# Finding a target band gap among crystals that contain indium

The goal is a band gap of 0.480 eV, within 0.040 eV. The candidates are 12 crystals that contain indium. We calculate them one after the other with r2SCAN, using VASP. The crystal structures were relaxed beforehand with another method, PBEsol.

We already know the mean atomic mass of all candidates. The table gives it.

\begin{tabular}{lrr}
\hline
candidate & structure & mean atomic mass (u) \\
\hline
GaInP2 & R3m & 61.62 \\
In5Ag3Au2Sn2 & Cm & 127.42 \\
InSbTe2S & Pm & 104.77 \\
Ga3In2As5 & R3m & 81.34 \\
YScIn2N4 & P4/mmm & 52.44 \\
AlIn3P4 & P3m1 & 61.92 \\
In2Ni2CuAg & Amm2 & 86.41 \\
Al5InSb6 & P3m1 & 81.69 \\
InSbTe3 & Cm & 123.88 \\
Sc4InN5 & I4/mmm & 36.47 \\
EuIn2Si2 & P4mm & 87.55 \\
In2Au3Sn & C2/m & 156.54 \\
\hline
\end{tabular}

We use a trend from earlier results. In crystals that contain indium, a higher mean atomic mass usually comes with a smaller band gap.

We start with Sc4InN5. Its band gap comes out as 0.581 eV.

This is too high. So we pick a crystal with a higher mean atomic mass: YScIn2N4, with 52.44 u. It gives 0.495 eV.

This matches the target of 0.480 eV. The search ends here.